Question: which of 9 films with (110) faces that contain bismuth has a surface energy of 1.02 J/m², within 0.03 J/m²? We calculate the surface energy with PET-OMAD-S in UPET 0.3.1, one candidate at a time. Earlier calculations give the mean nearest-neighbour distance for each candidate, as follows.

```
candidate     crystal structure    film  mean nearest-neighbour distance (Å)
Na3Bi(110)                Fm-3m  16.1 Å                                 3.19
ScBi(110)             rock salt  10.5 Å                                 2.92
Ba2InBi(110)               Amm2   5.4 Å                                 3.33
Ti2TaBi(110)             P4/mmm   7.4 Å                                 2.77
CaBi2(110)                 Cmcm   9.1 Å                                 3.16
GaBi(110)           zinc blende  13.4 Å                                 2.73
InIrBi(110)        half-Heusler   9.1 Å                                 2.72
NaBi(110)                P4/mmm   4.8 Å                                 3.22
LiBi(110)                P4/mmm  11.8 Å                                 3.08
```

In earlier results for films with (110) faces that contain bismuth, mean nearest-neighbour distance and surface energy mostly move in opposite directions: a larger mean nearest-neighbour distance, a lower surface energy. That tells us where to look.

The first run, for CaBi2(110), gives 0.53 J/m².

Too low, so we go to a smaller mean nearest-neighbour distance: Ti2TaBi(110) (2.77 Å), which gives 1.31 J/m².

On a straight line through the last two points, the target needs a mean nearest-neighbour distance of roughly 2.92 Å. Nearest among those left: ScBi(110), at 2.92 Å. It gives 1.01 J/m².

That fits, so the search stops with this crystal after three runs.